For PtS2 (CdI2 type), the strain along [1-100] under uniaxial stress was sought at which the volume per atom equals 17.349 Å³ to within 0.005 Å³, using VASP with PBE+D3(BJ). The runs are restricted to the settings 0, +1, +2 and +3 %.

The search was started at 0 %, where a value of 17.282 Å³ was obtained. It is known that stretching a crystal usually gives it more volume. Because the current value is too low, +1 % was chosen next, and it yielded 17.312 Å³. A linear estimate from the last two results places the target near +2.2 %. The closest available setting is +2 %, which gave 17.346 Å³. This is within the tolerance of the target, and the search was ended after three runs.